This entry determines, by PBE calculations in VASP, the share of Al replaced by Ga at which Al2InN3 (Cm) attains a formation energy of -0.557 eV/atom within 0.030 eV/atom. The available settings are limited to 0, 25, 50, 75 and 100 %. No other settings can be run.

Beginning with 75 %, I get -0.393 eV/atom. That is too high, and one run does not show which way to go, so I make a second run at 50 %. It gives -0.549 eV/atom. With this value inside the tolerance, the search is complete after two runs.